### Si2N2O (Cmc2_1): band gap as controlled by biaxial strain in the (001) plane

Using HSE06@PBE in GPAW, the biaxial strain in the (001) plane was adjusted from run to run to bring the band gap of Si2N2O (Cmc2_1) to 7.02 eV, within 0.03 eV. The calculations use structures previously relaxed with a different method, PBEsol. The available settings are limited to -4.5, -3, -1.5 and 0 %.

The search begins at −3 %, which yields 6.95 eV. The result is under the target, but one run alone gives no direction. At −4.5 %, the value is 7.02 eV. As this is close enough to the target of 7.02 eV, no further runs were needed.